**Which biaxial strain in the (11-20) plane gives Mg3ZnO4 (P3m1) the volume per atom we want?**

For Mg3ZnO4 (P3m1), the aim is a volume per atom of 12.246 Å³, within 0.030 Å³. The question is what biaxial strain in the (11-20) plane gets there, and rigid-ion Morse calculations in LAMMPS answer it. The calculations can only be run at a fixed set of settings: -3, -1.5, 0, +1.5 and +3 %.

At 0 %, the starting point, the result is 11.953 Å³. It is well established that stretching a crystal usually gives it more volume. Given that the current value is too low, +3 % is the natural next choice, and it yields 12.263 Å³. Close enough: the search is complete. Interpolated between the calculated points, the setting for exactly 12.246 Å³ comes to about +2.84 %.